Finding the share of Zr replaced by Sn that gives ZrO2 (P4_2/nmc) a chosen band gap

For ZrO2 (P4_2/nmc), we searched for the share of Zr replaced by Sn at which the band gap equals 1.01 eV to within 0.10 eV, using LDA as implemented in Quantum ESPRESSO. We did not relax the structures again. They had already been relaxed with r2SCAN. The setting can take only the values 0, 25, 50, 75 and 100 %, and no other values were available for the calculations.

At 50 %, the first calculation yields 3.22 eV. The result is too high, but with only one point the direction of change is unknown. A second run at 0 % gives 3.96 eV. The value moved away from the target instead of toward it. A run on the other side, at 100 %, yields 1.04 eV. This value is close enough to the target of 1.01 eV, and no further runs are needed.

The following table gives the complete list of runs, kept in the order in which they were done.

```
share replaced (%)  band gap (eV)
50                           3.22
0                            3.96
100                          1.04
```